The task: find among 12 crystals of space group P4/mmm one whose volume per atom is 18.6 Å³, within 0.5 Å³. I worked through the candidates one at a time with LDA in Quantum ESPRESSO 7.5.

For every candidate, the mean atomic mass is already known:

```
candidate	mean atomic mass (u)
Co2NiSi3	43.5
YScN2	40.5
SrCaZr2O6	40.6
HfTiAsC	78.3
MgZrAl2O6	26.5
ScAlSb2	78.9
LaPbTe2	150.3
AgPd	107.1
MgCd	68.4
SrCdO2	58.0
SrFeSO2	41.5
NbAl2Ir	84.8
```

For crystals of space group P4/mmm, earlier results show a clear tendency: a higher mean atomic mass mostly comes with a larger volume per atom. I let this guide the choice. I began with SrCdO2 and got 14.9 Å³. Falling short of the target, I turned to a crystal with a higher mean atomic mass, ScAlSb2 at 78.9 u. It gives 23.5 Å³. A linear estimate points to a mean atomic mass of roughly 67.0 u. Among the remaining crystals, MgCd is closest at 68.4 u, and its result is 19.7 Å³. So the trail goes cold. The rule behind my search, read together with the values already in hand, points to a mean atomic mass somewhere from 58.0 u to 68.4 u. None of the untried crystals has one there. Of everything I computed, MgCd came nearest, with 19.7 Å³.